Among 10 crystals that contain tin, one with a band gap of 1.18 eV, within 0.07 eV, is sought. Calculations use PBE in CP2K, one candidate per run. Before the calculations, each structure was relaxed with PBEsol.

The candidates, with their known mean atomic mass:

```
candidate    structure  mean atomic mass (u)
Cs4SnPb3F12      Im-3m                    75
TiGe2SnO6       P4/mmm                    41
SiGe2Sn3N8          Pm                    46
CsKSnN2          P-4m2                    64
Hf2SiSn         P2_1/m                   126
Mg2ZnSnO4         I4mm                    37
Ni3Ag2Sn2           Cm                    90
Ag2PdSn         P4/nmm                   110
Ge2SnN4             Cc                    46
CuAg2Sn             Pm                    99
```

For crystals that contain tin, earlier results link a higher mean atomic mass to a smaller band gap in most cases. This trend guides which candidate comes next.

Candidate one, CuAg2Sn, yields 0.00 eV.

CsKSnN2 follows, chosen for its lower mean atomic mass of 64 u. Result: 0.00 eV.

The value is too low. Mg2ZnSnO4, whose mean atomic mass is lower at 37 u, gives 1.64 eV.

To bring the value down, SiGe2Sn3N8 (mean atomic mass 46 u, so higher) is tried: 1.17 eV.

With this result inside the tolerance, this crystal is the answer. The search ends.